Which of 11 crystals that contain palladium has a minimum direct gap of 1.986 eV, within 0.030 eV? Each candidate is calculated in turn. The calculations use LDA in GPAW 26.7.0. Earlier calculations supply the volume per atom. The table gives it for every candidate.

```
candidate     structure  volume per atom (Å³)
HfPdSi     half-Heusler                  17.7
TiPdSn     half-Heusler                  18.6
TiPdGe     half-Heusler                  16.5
ScPdSb     half-Heusler                  20.1
ZrPdSn     half-Heusler                  20.4
HfPdSn     half-Heusler                  20.1
HfPdGe     half-Heusler                  18.1
Li2PdH4          I4/mmm                   8.7
PdP2               Pa-3                  15.1
PdPtSe2S2        P2_1/c                  19.8
LuPdSb     half-Heusler                  21.5
```

Among crystals that contain palladium, a larger volume per atom mostly goes with a smaller minimum direct gap. Earlier results show this. The choice of candidate follows from it.

The search starts with ZrPdSn. The result is 1.036 eV. That is too low. The next candidate has a smaller volume per atom. It is Li2PdH4, with a volume per atom of 8.7 Å³. It gives 1.992 eV. It matches the target of 1.986 eV. The search stops after two runs.